A crystal with a target effective hole mass among crystals that contain germanium

Which of 12 crystals that contain germanium has an effective hole mass of 0.47 mₑ, within 0.05 mₑ? I calculated the effective hole mass for one candidate at a time, using r2SCAN in the unnamed code. Earlier calculations already give the band gap of every candidate. They are listed below.

| candidate | structure | band gap (eV) |
|---|---|---|
| ZrHf5Ni3Pt3Ge6 | Pmm2 | 0.450 |
| Si3Ge11 | Cm | 0.672 |
| Zr3Mn3Ir3Si2Ge | Imm2 | 0.953 |
| SiGe5N8 | R-3m | 2.714 |
| Al2GeSe | I-42d | 1.549 |
| Ga4GeSb2Te | I-42m | 0.486 |
| SiGe | P2_1/m | 0.706 |
| Zn3SiGe2P6 | C2 | 0.651 |
| Mg8SiGe2Sn | I4/mmm | 0.356 |
| GeS2 | P6_222 | 1.280 |
| Cd2SiGeAs3P | P1 | 0.873 |
| SiGeSn2O8 | Imm2 | 2.562 |

Among crystals that contain germanium, a larger band gap has mostly gone with a larger effective hole mass in earlier results. That guided the choice here.

1. The search begins with GeS2, whose effective hole mass is 1.28 mₑ.
2. Too high. I moved to a smaller band gap with ZrHf5Ni3Pt3Ge6 (0.450 eV), which gives 0.44 mₑ.

This is the crystal in question. The search is finished after two runs.